Here we look for the biaxial strain in the (0001) plane at which the minimum direct gap of Se (P3_221) equals 0.76 eV, within 0.02 eV, based on r2SCAN+D3(BJ) calculations in GPAW 26.7.0. Each crystal structure had first been relaxed with PBE+D3(BJ), and these calculations build on that. Runs are available only at the following settings: -1.6, -0.8, 0, +0.8 and +1.6 %.

A first run at 0 % yields 0.73 eV.

Too low so far. To find out which way to move, a second run is done at -1.6 %, with a result of 0.54 eV.

Since the result moved away from the target, the next run is made at +1.6 %, on the opposite side. It yields 0.91 eV.

Since the target falls between the values at 0 % and +1.6 %, +0.8 % is tried next. The result is 0.82 eV.

No setting meets the tolerance. The target of 0.76 eV lies between the results for 0 % and +0.8 %, but neither is close enough. The closest is 0 %, with 0.73 eV. A straight line between the two results reaches 0.76 eV at about +0.27 %.

Here is the full list of runs, kept in the order in which they were made.

```
strain (%),minimum direct gap (eV)
0,0.73
-1.6,0.54
1.6,0.91
0.8,0.82
```